Identification among crystals of four elements of a crystal with a given maximum zone-centre phonon frequency without LO shift

This entry records the search for a crystal, among 14 crystals of four elements, with a maximum zone-centre phonon frequency without LO shift of 774.78 cm⁻¹, within 20.00 cm⁻¹. The maximum zone-centre phonon frequency without LO shift is calculated with MACE-MPA-0 in MACE, one candidate at a time.

Earlier calculations provide the volume per atom for every candidate, as given in the following table.

| candidate | volume per atom (Å³) |
|---|---|
| SiGePb2O8 (Pm) | 11.664 |
| TaNb2CN2 (C2/m) | 11.109 |
| LaLuTa2O8 (C2) | 12.994 |
| Mg2HfGeO6 (R3) | 10.881 |
| CaLaTa2O6 (Fm-3m) | 13.232 |
| Ni2PdRuGe4 (Pm) | 14.867 |
| Sc2InBN4 (Cm) | 12.533 |
| LiZrNbCu (Pmm2) | 16.659 |
| Sr3NbGaO7 (I4mm) | 14.274 |
| Zr2Hf4C3N3 (Cm) | 12.221 |
| TlCdSbS (R3m) | 32.474 |
| Mg5PbTe5Se (P3m1) | 35.338 |
| ZrZnTl2S4 (C2/m) | 24.025 |
| AlGaSbP (Pmm2) | 24.826 |

Among crystals of four elements, earlier results indicate that a larger volume per atom mostly goes with a lower maximum zone-centre phonon frequency without LO shift. The choice of candidates follows this trend. For the first candidate, Sc2InBN4, the calculation yields 877.87 cm⁻¹. Too high, so LiZrNbCu is tried next, with a larger volume per atom of 16.659 Å³. Its result is 399.21 cm⁻¹. From the last two results, a linear estimate suggests a volume per atom of about 13.422 Å³. The nearest candidate still available is CaLaTa2O6, with a volume per atom of 13.232 Å³. It returns 676.54 cm⁻¹. With the value too low, LaLuTa2O8 is chosen next for its smaller volume per atom of 12.994 Å³. The calculation returns 785.39 cm⁻¹. This crystal therefore meets the target of 774.78 cm⁻¹ within the tolerance and is the one sought.